We searched for the strain along [100] under uniaxial stress at which Ta2O5 (C2/c) had a band gap of 2.983 eV, allowing a deviation of 0.008 eV. All runs used PBEsol in VASP. We could only run calculations at 0, +0.75, +1.5 and +2.25 %, so we limited the search to these settings.

We started at +2.25 % and got 2.928 eV. We had started at one end of the range, and the result there was already too low. Because no setting lay further out on that side, the search could only continue in the other direction. The next run used +1.5 % and returned 2.983 eV. Since this was close enough to the target of 2.983 eV, no further runs were needed.